## Finding the biaxial strain in the (0001) plane that gives Ga3InSb4 (P3m1) the in-plane stress we want

Which biaxial strain in the (0001) plane gives Ga3InSb4 (P3m1) an in-plane stress of 1.88 GPa, to within 0.30 GPa? We find out by calculating with PBEsol+D3(BJ) in GPAW 26.7.0. The settings we can actually compute are -3, -1.5, +1.5 and +3 %, and that is the full list.

Running first at +3 %, we get 3.14 GPa. Right now we are too high. Here the physics helps: more stretching needs more tensile stress. That points us to -1.5 %, which gives -1.80 GPa. Fitting a straight line to the last two results, we land at roughly +1.9 %. The closest setting is +1.5 %, and there we get 1.71 GPa. Close enough: the result sits within the tolerance, so the search ends here.